### A target minimum direct gap among crystals that contain fluorine

The question here is which of 14 crystals that contain fluorine has a minimum direct gap of 2.3 eV, within 0.3 eV. The minimum direct gap is calculated for one candidate at a time with G0W0@PBE in ABINIT 10.8.3. Before these calculations, the crystal structures had been relaxed with a different method, r2SCAN. The table below gives the mean atomic mass of each candidate, which is available before the search begins.

```
candidate                 mean atomic mass (u)
KZnF3 (cubic perovskite)                 32.29
RbF (rock salt)                          52.23
CsF (rock salt)                          75.95
HgF2 (fluorite)                          79.53
CaF2 (fluorite)                          26.02
CdF2 (fluorite)                          50.14
ZnF2 (fluorite)                          34.46
Sc3C2F (P-3m1)                           29.65
KF (rock salt)                           29.05
MgF2 (fluorite)                          20.77
LiF (rock salt)                          12.97
ZnF2 (rutile)                            34.46
Y2PF3 (Cmmm)                             44.30
NaF (rock salt)                          20.99
```

The choice is guided by earlier results for crystals that contain fluorine, where the minimum direct gap is mostly smaller when the mean atomic mass is higher.

The first candidate is ZnF2 (fluorite), whose minimum direct gap comes out as 7.3 eV. Since the result lies above the target, a crystal with a higher mean atomic mass is taken next: RbF, at 52.23 u, which gives 9.1 eV. Against the rule of thumb, the result for RbF lies further from the target than before, so the mean atomic mass does not account for everything. The search proceeds. With the last result too high, HgF2 is chosen next for its higher mean atomic mass of 79.53 u. Its calculation gives 2.5 eV. With this value the crystal meets the requirement, and no further candidates need to be calculated.